This study identifies, by calculation, the pressure required for the lattice parameter c of TiWO5 (I4mm) to equal 9.117 Å within 0.040 Å. All runs use r2SCAN as implemented in VASP 6.6.1. The settings considered here are limited to 0, 4, 8, 12 and 16 GPa.

The first calculation, at 16 GPa, gives 8.161 Å. The result to date is too low. It is established that pressure usually shortens the lattice parameters, so the search continues with 12 GPa, for which a value of 8.529 Å is obtained. The last two runs, joined by a straight line, indicate a setting of about 5.6 GPa. The nearest available choice is 4 GPa, returning 9.023 Å. The direction of the last step was correct but its size too small. Continuing to 0 GPa gives 9.217 Å. The search terminates without success. The settings 0 GPa and 4 GPa, which are neighbours in the available range, bracket 9.117 Å without either meeting the tolerance. Of these, 4 GPa comes closest, with 9.023 Å, and linear interpolation suggests approximately 2.1 GPa.